Selection from films that contain tin by work function

Among 9 films that contain tin, one with a work function of 4.68 eV, within 0.03 eV, was sought. Each candidate was calculated in turn with r2SCAN+rVV10 in the unnamed code. Values of the mean nearest-neighbour distance from earlier calculations are given below for all candidates.

```
candidate          crystal structure                     film  mean nearest-neighbour distance (Å)
AlCu3Sn2(10-10)                    –  11 Å, Al at the surface                               2.5159
HfSnO4(010)                     Cmmm                    3.5 Å                               2.0346
TiCu3Sn2(10-10)                    –  11 Å, Ti at the surface                               2.5065
NiIrSn4(101)                  P4/mmm                    7.2 Å                               2.6709
CuSn(10-10)                        –  11 Å, Sn at the surface                               2.5556
SnPb2Te2Se(10-10)              P-3m1                    3.9 Å                               2.9161
CoSn2(101)                    I4/mcm                    6.1 Å                               2.5764
NiSn(010)                       Pnma                    9.5 Å                               2.5108
La2Ni2Sn(100)                 P4/mbm                    7.5 Å                               2.5826
```

Among films that contain tin, earlier results had shown that the work function was mostly smaller where the mean nearest-neighbour distance was larger. The candidates were picked with this in mind.

1. The calculation for TiCu3Sn2(10-10), taken first, gave 4.82 eV.
2. The result was too high. Next came CuSn(10-10), with a larger mean nearest-neighbour distance of 2.5556 Å, which gave 4.52 eV.
3. This was too low, so a crystal with a smaller mean nearest-neighbour distance came next: AlCu3Sn2(10-10), whose mean nearest-neighbour distance was 2.5159 Å. It gave 4.35 eV.
4. With AlCu3Sn2(10-10), the result moved away from the target despite its mean nearest-neighbour distance. The rule of thumb did not hold here, and the search went on. Since the value fell short of the target, NiSn(010), with its smaller mean nearest-neighbour distance of 2.5108 Å, was taken next, giving 4.68 eV.

The crystal sought had been found, after four runs.